This search varies the biaxial strain in the (001) plane for Cu2HgSiTe4 (I-42m). The target density is 6.777 g/cm³, within 0.010 g/cm³. Each run is a calculation with PBEsol in GPAW. Calculations can be done at -3.6, -2.4, -1.2 and 0 % and at no other setting.

First run at 0 %. Result: 6.581 g/cm³.

Result so far: too low. From physics, stretching a crystal usually lowers its density. The search therefore continues with -1.2 %, which gives 6.640 g/cm³.

Drawing a straight line through the last two results points to about -4.0 %. The next run is at -3.6 %, the nearest possible. It gives 6.773 g/cm³.

This is close enough. The search stops.